Using VASP with r2SCAN, we screen 14 crystals that contain gallium one by one for a band gap of 1.707 eV within 0.090 eV. All crystal structures had been relaxed with PBEsol prior to these calculations.

Each candidate's mean atomic mass is available beforehand:

```
candidate      structure  mean atomic mass (u)
Ga3Sb2As            P3m1                  87.9
YGa2In3N6           Amm2                  54.7
ScGa2InN4            R3m                  44.4
LiGaO2              R-3m                  27.2
Mg2GaIn2Hg            Pm                  91.4
GaAgSO               R3m                  56.4
Ga4SbP3            P-43m                  61.7
Mn3Ga4              Immm                  63.4
Al3GaS6               Cm                  34.3
AlGaIn2Sb2As2       Pmm2                  90.0
GaSbP2              P3m1                  63.4
Al3Ga2InAs3P3         Cm                  54.4
Ga5SbP4            I-4m2                  59.4
KGa2In2           I4/mmm                  81.6
```

For crystals that contain gallium, earlier results link a higher mean atomic mass mostly to a smaller band gap. This guides the selection.

For Ga5SbP4, the first candidate, the band gap is 1.044 eV. This is too low, so a crystal with a lower mean atomic mass follows: Al3Ga2InAs3P3 (54.4 u), giving 1.755 eV. This crystal fulfils the requirement, and the search is complete after two runs.